## Volume per atom of Hf2TiVO8 (P2) as a function of strain along [010] under uniaxial stress: locating a target value

The question addressed here is which strain along [010] under uniaxial stress gives Hf2TiVO8 (P2) a volume per atom of 12.396 Å³, to within 0.004 Å³. Runs are carried out with PBEsol in VASP. The available runs are restricted to -2.4, -1.2, 0, +1.2 and +2.4 %.

A first calculation at 0 % returns 12.377 Å³. It is known that stretching a crystal usually gives it more volume. With the present value too low, the search therefore moves to +2.4 %, which returns 12.416 Å³. On a linear estimate from the two most recent runs, the target lies near +1.2 %. A run at +1.2 %, the nearest available setting, gives 12.397 Å³. The target is reached to within tolerance, and the search ends.